## Finding a crystal with a chosen minimum direct gap among crystals that contain aluminium

The question here is which of 11 crystals that contain aluminium has a minimum direct gap of 0.96 eV, within 0.07 eV. We calculate the minimum direct gap for one candidate at a time, using PBE+D3 in VASP 6.6.1. We took the structures as relaxed with PBE and did not relax them again.

Below are the candidates together with their known mean atomic mass.

```
candidate,structure,mean atomic mass (u)
AlGa2InS6,Cm,47
Al2AsP,R3m,40
AlGaIn2Se6,Cm,80
Al2AsP,P-4m2,40
AlGa2InSe6,Cm,76
AlGaInAs3,Imm2,73
AlGaIn2O6,Cm,42
AlGa2P3,Imm2,43
Al3InSb2P2,Cm,63
AlIn3As2P2,R3m,73
Al3As2P,P3m1,44
```

In crystals that contain aluminium, as earlier results show, the minimum direct gap mostly decreases as the mean atomic mass becomes higher. This served as our guide in the search. For AlGaIn2O6, the first candidate, the calculated minimum direct gap is 1.48 eV. Since the value is too high, the next choice is AlGa2InS6, with a higher mean atomic mass of 47 u. Its result is 1.12 eV. The result is above the target. We therefore pick Al3InSb2P2, whose mean atomic mass is higher at 63 u, and obtain 0.93 eV. This is within the tolerance of the target value, so this crystal is the one we wanted and no further candidates need to be checked.